## Selection from crystals of three elements by minimum direct gap

From 15 crystals of three elements, a crystal with a minimum direct gap of 1.36 eV, within 0.08 eV, is to be found. Candidates are calculated singly with rev-vdW-DF2 in VASP.

From previous calculations, the formation energy is available for each candidate. These values are given below.

```
candidate         formation energy (eV/atom)
Ge2OF2 (C2/m)                          -1.85
Zn3Se2S (P4/nmm)                       -0.55
In2BrCl (Amm2)                         -0.92
Sn3Se2S4 (P-1)                         -0.45
Zn3HgTe4 (R3m)                         -0.32
Zn3H4O5 (P-3m1)                        -1.24
MoTeS (Pm)                             -0.60
Pb3Te2Se (P-3m1)                       -0.45
Sn4TeSe3 (Pm)                          -0.42
WMoSe4 (P-3m1)                         -0.62
ZnPtO2 (P4/nmm)                        -0.64
Ge8Se7S (Cm)                           -0.27
Sb2Te2Se (R3m)                         -0.16
WMoO6 (Pmc2_1)                         -2.15
Zr2Se3S (Cm)                           -1.45
```

Earlier results for crystals of three elements show that those with a higher formation energy mostly have a smaller minimum direct gap. This is used to guide the choice of candidates.

1. The first candidate is ZnPtO2, with a minimum direct gap of 0.81 eV.
2. Too low. A lower formation energy is chosen next, that of Zn3H4O5 (-1.24 eV/atom), which yields 1.75 eV.
3. A straight line through the last two results puts the target at a formation energy of about -0.99 eV/atom. In2BrCl comes nearest among those left (-0.92 eV/atom) and gives 1.40 eV.

The crystal sought is thus identified after three runs.